At which biaxial strain in the (001) plane does the minimum optical phonon frequency of Si3Sn (P-4m2) come to 95.85 cm⁻¹, within 0.70 cm⁻¹? Calculations with PET-OMat-S in UPET are used to answer this. Calculations are available only at the following settings: -3, -1.5, 0, +1.5 and +3 %.

Starting at 0 %, the calculation returns 97.47 cm⁻¹. The value is too high. One run does not indicate the direction, so a second run follows at +3 %, giving 106.53 cm⁻¹. Moving in the opposite direction, the next run at -1.5 % gives 95.70 cm⁻¹, as the previous step led away from the target. This meets the target within the tolerance. In total, three runs were needed.